Let us find, among 12 crystals of space group Im-3m, one whose formation energy is -0.4382 eV/atom within 0.1000 eV/atom. We calculate the candidates one by one with PBE in Quantum ESPRESSO.

Earlier calculations give the mean nearest-neighbour distance for each candidate, as listed here.

```
candidate	mean nearest-neighbour distance (Å)
Au7Mo	2.863
Mn3Zn4Cu	2.602
Zr4Ni7Ge6	2.551
Ta5W3	2.822
La3YAl4O12	2.052
Li7Mg	2.973
MnAl3Ni4	2.507
Ta7W	2.854
BaCa3Ti4O12	2.119
ScZn3Ag4	2.823
SrCa3Pb12	3.495
ScCd3Ag4	2.946
```

To choose the next candidate, we use a trend from earlier results for crystals of space group Im-3m: where the mean nearest-neighbour distance is larger, the formation energy is mostly higher too.

Starting with Mn3Zn4Cu, we get 0.0242 eV/atom. Since the result exceeds the target, the next candidate has a smaller mean nearest-neighbour distance. This is MnAl3Ni4 (2.507 Å), which gives -0.5023 eV/atom. This crystal fits the target, and the search is done.